## Which of the crystals with the Heusler structure meets a target Drude plasma energy

Here we search 12 crystals with the Heusler structure for a Drude plasma energy of 4.8 eV, to within 0.1 eV. Each candidate is calculated in turn with PBE, using GPAW. From previous calculations, the Fermi velocity of every candidate is known. The table lists them.

```
candidate  mean Fermi velocity (×10⁵ m/s)
ScAlAg2                             6.008
LiPd2Sn                             8.521
AlRu2Mo                             2.390
Al2CuRh                             8.395
NaLi2Pb                             6.381
LiGa2Rh                             7.876
NbWMo2                              6.871
AlRu2W                              2.471
TaWMo2                              7.123
Ru2SiGe                             8.343
ScInAg2                             6.091
LiAg2Ge                             9.779
```

The choice is guided by a trend seen earlier for crystals with the Heusler structure: those with a higher Fermi velocity tend to have a higher Drude plasma energy. The first candidate is LiPd2Sn, with a Drude plasma energy of 7.2 eV. Above target. Next is ScAlAg2, chosen for its lower Fermi velocity (6.008 ×10⁵ m/s), and it gives 4.8 eV. That is a match, which ends the search after two runs.